Which biaxial strain in the (0001) plane brings the density of Ge3Sn2 (R-3m) to 5.31 g/cm³, within 0.01 g/cm³? The answer is sought with PET-OMat-S in UPET. Calculations are available only at the following settings: -1.6, -0.8, 0, +0.8 and +1.6 %.

We start at 0 % and obtain 5.24 g/cm³. The value so far is too low. Since stretching a crystal usually lowers its density, the next run moves to -0.8 %, which gives 5.31 g/cm³. The result is close enough to the target of 5.31 g/cm³, and the search stops here.